I looked for a crystal among 10 crystals that contain ruthenium with a formation energy of −0.22 eV/atom, within 0.01 eV/atom, calculating the formation energy for one candidate at a time with PBE in CP2K.

From earlier calculations, I have the following values of mean nearest-neighbour distance for the candidates.

```
candidate            mean nearest-neighbour distance (Å)
Ni2Ru2Si3Ge (Pm)                                  2.3691
NiPdRu6Si4 (Pm)                                   2.4443
RuMoSi (P-62m)                                    2.4592
HfRuN2 (P4/mmm)                                   2.2132
Nb3V3Ru2 (R3m)                                    2.6538
Al5CuRu2 (Pmm2)                                   2.5963
NiPtRu2Si4 (Pm)                                   2.3918
NiRuSi2 (Pmn2_1)                                  2.3525
NiPd2RuGe4 (Pm)                                   2.4731
Ir3Ru2Si10 (I4/mmm)                               2.4715
```

For crystals that contain ruthenium, earlier calculations show that the formation energy mostly rises with the mean nearest-neighbour distance: a larger mean nearest-neighbour distance usually comes with a higher formation energy. This guided my choice.

For the first candidate, NiRuSi2, the calculation gives −0.57 eV/atom. Since the result falls short of the target, the next candidate has a larger mean nearest-neighbour distance. I took Nb3V3Ru2 (2.6538 Å) and obtained −0.21 eV/atom. The search therefore ends here, with this crystal as the one sought.